For InSbTe3 (single layer), we search for the biaxial strain in its plane that brings the film height to 6.917 Å, accepting any result within 0.010 Å. All runs use MS2 in GPAW. Runs are available at 0, +0.8, +1.6 and +3.2 % and at no other settings.

A first calculation at 0 % returns 7.017 Å. With the first run at a limit of the range and its value too high, the remaining choices all lie on one side. The run at +0.8 % yields 6.955 Å. The linear estimate from the last two runs is about +1.29 %. The nearest setting we can use is +1.6 %, and it gives 6.892 Å. The target of 6.917 Å is bracketed by the results of the adjacent settings +0.8 % and +1.6 %, and neither result lies within the tolerance. This ends the search without a match. The best available is +1.6 %, with 6.892 Å, while a straight line between the two results gives about +1.28 % as the setting that would reach the target.